Task: among 10 crystals of space group Pm, find one with a mean nearest-neighbour distance of 2.1235 Å ± 0.0200 Å. Candidates are calculated one by one with PBE+D3(BJ) in VASP.

For every candidate the mean atomic mass is known beforehand. It is given below.

| candidate | mean atomic mass (u) |
|---|---|
| NbWTe2S2 | 99 |
| ZrPtP2F2 | 64 |
| PdPtTe2SeS | 111 |
| Al3B5As8 | 46 |
| TaMo3Se2S6 | 68 |
| ZrHf3Se3S5 | 85 |
| W4Se5S3 | 102 |
| WMoS4 | 68 |
| NbAlAs2Br2 | 72 |
| BiSb3Te4Se2 | 124 |

In earlier results for crystals of space group Pm, the mean nearest-neighbour distance is mostly larger where the mean atomic mass is higher. This was taken as a guide for the search among crystals of space group Pm.

First run, BiSb3Te4Se2: mean nearest-neighbour distance 2.9484 Å. Too high. Next is ZrPtP2F2, whose mean atomic mass is lower (64 u). Result: 2.1579 Å. To bring the value down, Al3B5As8 is calculated (mean atomic mass 46 u, lower): 2.1110 Å. This matches the target within the tolerance, and the search ends with this crystal.